This entry identifies which of 13 films that contain potassium has an electron affinity of 1.274 eV, within 0.100 eV. It calculates the electron affinity for one candidate at a time with HSE06@PBE in GPAW. The geometries rest on a prior relaxation with LDA, a different method from the one used for the values. Earlier calculations give the band gap of each candidate, as the following table lists.

| candidate | crystal structure | film | band gap (eV) |
|---|---|---|---|
| KNa2TlH4(110) | – | 10 Å, Tl at the surface | 2.2 |
| K2S(111) | antifluorite | 8.3 Å | 3.0 |
| KNa2AgH4(110) | – | 10 Å, Ag at the surface | 2.2 |
| K2ICl(11-20) | R-3m | 6.8 Å | 4.6 |
| KNaH2(110) | – | 10 Å, K at the surface | 3.8 |
| K2PtS2(010) | Immm | 10.3 Å | 1.3 |
| KAuCl4(100) | I4/mcm | 10.6 Å | 2.9 |
| K2Se(111) | antifluorite | 8.6 Å | 2.9 |
| RbKNa2H4(110) | – | 10 Å, Rb at the surface | 3.2 |
| KLiNb2O6(0001) | – | 9 Å, K at the surface | 4.1 |
| K2Se3(110) | Cmc2_1 | 12.0 Å | 1.7 |
| CsKO(110) | half-Heusler | 7.0 Å | 2.2 |
| K2BrCl(10-10) | R-3m | 5.1 Å | 5.0 |

The search relies on a trend from earlier results for films that contain potassium: where the band gap is larger, the electron affinity is mostly smaller. K2ICl(11-20) comes first and gives 1.428 eV. Too high. A candidate with a larger band gap follows, namely K2BrCl(10-10) at 5.0 eV, and yields 1.322 eV. The search ends here, after two runs, with this crystal as the answer.